Crystals that contain boron screened by band gap

Which of 10 crystals that contain boron has a band gap of 0.803 eV, within 0.050 eV? We calculate the band gap with PBE in GPAW 26.7.0, one candidate at a time. Each candidate is listed with its mean atomic mass, which is known beforehand.

<table>
<tr><th>candidate</th><th>structure</th><th>mean atomic mass (u)</th></tr>
<tr><td>Al2B3N5</td><td>Cm</td><td>16</td></tr>
<tr><td>WB2</td><td>P6_3/mmc</td><td>68</td></tr>
<tr><td>ScAlGaBP4</td><td>Pm</td><td>35</td></tr>
<tr><td>AlB2P3</td><td>Cmc2_1</td><td>24</td></tr>
<tr><td>B4Sb3N</td><td>Pmm2</td><td>53</td></tr>
<tr><td>HfTiB2</td><td>P2_1/m</td><td>62</td></tr>
<tr><td>AuB3As3</td><td>Pm</td><td>65</td></tr>
<tr><td>Li3AgB4C4</td><td>P2/m</td><td>18</td></tr>
<tr><td>AlB2Sb3</td><td>Imm2</td><td>69</td></tr>
<tr><td>NbV2B3</td><td>P-3m1</td><td>38</td></tr>
</table>

For crystals that contain boron, earlier results suggest that the band gap is mostly smaller where the mean atomic mass is higher. We use this as a guide.

First, AlB2Sb3 is calculated, with a result of 0.257 eV. The value is too low. B4Sb3N, whose mean atomic mass is lower at 53 u, comes next and gives 0.000 eV. The result for B4Sb3N moved away from the target, against the rule of thumb, so the mean atomic mass is not the only factor. We continue the search. Since the result is below the target, the next candidate should have a lower mean atomic mass. We choose ScAlGaBP4 (35 u), which gives 0.796 eV. The result is within the tolerance, so this is the crystal we were looking for.